# Finding the biaxial strain in the (001) plane at which CdCu2GeTe4 (I-4) reaches a wanted density

This search targets a density of 6.208 g/cm³ (within 0.010 g/cm³) for CdCu2GeTe4 (I-4), varying the biaxial strain in the (001) plane. All runs use PBEsol in Quantum ESPRESSO. Runs can be performed at -4.5, -3, -1.5 and 0 %, but not at any intermediate setting.

Starting at 0 %, we obtain 6.061 g/cm³. The value we have is too low, and stretching a crystal usually lowers its density. This places the next run at −1.5 %, which returns 6.130 g/cm³. The last two runs suggest, on a straight line, a setting of about −3.2 %. We use −3 % and get 6.208 g/cm³. This matches the target of 6.208 g/cm³ within the tolerance, so the search ends.